We seek the strain along [11-20] under uniaxial stress at which MgSnO3 (R32) attains a transverse strain of -0.36 % to within 0.07 %, determining it through rigid-ion Morse calculations in LAMMPS. Only the settings -2.4, -1.2, +1.2 and +2.4 % are accessible to the calculations, which restricts the comparison to these points.

At -2.4 %, the initial calculation yields 0.77 %. The result so far was too high, and since a crystal that is stretched in one direction usually shrinks across it, the next run used -1.2 %, which gave 0.37 %.

Drawing a straight line through the last two points suggests roughly +1.0 %, so the run is made at the nearest setting, +1.2 %, which yields -0.33 %. This meets the target: at +1.2 % the result is -0.33 %, reached after three runs.